### Candidates among point defects in crystals that contain nitrogen for a specified defect formation energy

Which of 11 point defects in crystals that contain nitrogen has a defect formation energy of 1.472 eV, within 0.300 eV? I calculate the defect formation energy one candidate at a time with PET-MAD-S 1.6 in UPET. Known outward shifts of the neighbours from earlier calculations, one per candidate:

```
candidate  crystal structure                                                               defect  mean outward shift of neighbours (Å)
HfTaNb4N6               Amm2            N vacancy (next to 1 Hf, 3 Nb and 2 Ta), cell of 23 atoms                                −0.020
Sc3GaN4               P4/mmm                  N vacancy (next to 4 Ga and 2 Sc), cell of 31 atoms                                 0.012
GaInAsN                  R3m  N vacancy, −1% biaxial strain in the (0001) plane, cell of 27 atoms                                −0.436
Ti8N5                  P-4m2                            N vacancy (site 3 of 4), cell of 25 atoms                                 0.032
TiWN2                  P-3m1                                          W vacancy, cell of 35 atoms                                 0.022
HfTiVN3                 P3m1                                         Hf vacancy, cell of 23 atoms                                 0.048
TiN                rock salt                                          N vacancy, cell of 53 atoms                                 0.037
YSc2N3                 P-3m1                           N vacancy (next to 6 Sc), cell of 23 atoms                                 0.079
Ti2CN                 P4/mmm                   Ti vacancy (next to 4 C and 2 N), cell of 31 atoms                                 0.035
BeSiN2                 I-42d                                         Si vacancy, cell of 31 atoms                                 0.638
HfTi5N6                P-3m1                           Ti vacancy (site 1 of 3), cell of 47 atoms                                 0.070
```

I rely on a trend from earlier results for point defects in crystals that contain nitrogen: those whose outward shift of the neighbours is larger mostly have a defect formation energy that is higher.

The first candidate is the N vacancy in Sc3GaN4, and its defect formation energy comes out as 2.217 eV. Too high. I pick the N vacancy in HfTaNb4N6, with a smaller outward shift of the neighbours of −0.020 Å, and get 2.168 eV. The result is above the target. Next is the N vacancy in GaInAsN, whose outward shift of the neighbours is smaller at −0.436 Å. It gives 1.425 eV. This crystal fits the requirement. Search complete.